Tuning the density of states near the Fermi level of TiNi (P2_1/m) by biaxial strain in the (010) plane

The density of states near the Fermi level of TiNi (P2_1/m) is to be brought to 0.73 states/eV per atom, within 0.01 states/eV per atom, by choosing the biaxial strain in the (010) plane. The calculations use FLEUR with PBE. Calculations can be done at -4.5, -3, -1.5 and 0 % and at no other setting.

The search begins at 0 %, with a result of 0.71 states/eV per atom. A value that is too low at the outermost setting leaves a single direction open. The search therefore continues with -1.5 % and obtains 0.73 states/eV per atom. This is within the tolerance, and the search ends.